### Searching among gallium-doped crystals for a chosen substitution energy

The task is to find, among 13 gallium-doped crystals, one whose substitution energy equals 3.351 eV to within 0.200 eV. Candidates are calculated one after another with PBEsol, using the unnamed plane-wave code.

For each candidate, the change in volume per atom is already known from previous calculations:

| candidate | crystal structure | defect | change in volume (%) |
|---|---|---|---|
| VSiC2 | P3m1 | Ga-doped, cell of 48 atoms | 0.721 |
| ThLaPt4Si4 | Cmmm | Ga-doped, cell of 30 atoms | 0.947 |
| MoN | P6_3/mmc | Ga-doped, cell of 32 atoms | 0.512 |
| TaSi4C5 | P3m1 | Ga-doped, cell of 40 atoms | −0.867 |
| ScB2 | P6/mmm | Ga-doped, cell of 24 atoms | 4.850 |
| In | I4/mmm | Ga-doped, cell of 32 atoms | −0.875 |
| Cu | fcc | Ga-doped, cell of 27 atoms | 0.858 |
| WSi2 | I4/mmm | Ga-doped, cell of 27 atoms | 1.483 |
| FeCo3B4 | Pm | Ga-doped, cell of 32 atoms | 1.494 |
| PbO2 | Pnma | Ga-doped, cell of 24 atoms | −1.762 |
| TaNb3Al12 | P2/m | Ga-doped, cell of 32 atoms | −0.025 |
| AlB2 | P6/mmm | Ga-doped, cell of 72 atoms | 2.394 |
| MgSiO3 | R-3 | Ga-doped, cell of 40 atoms | 1.944 |

Among gallium-doped crystals, previous calculations indicate that a larger change in volume per atom usually goes with a higher substitution energy. This trend informs which candidate to examine next.

1. For Ga-doped TaNb3Al12, the first crystal examined, the result is 0.000 eV.
2. Too low, then. Moving to a larger change in volume per atom leads to Ga-doped AlB2 (2.394 %), for which the calculation returns 3.299 eV.

The result identifies this crystal as the one sought, which concludes the search.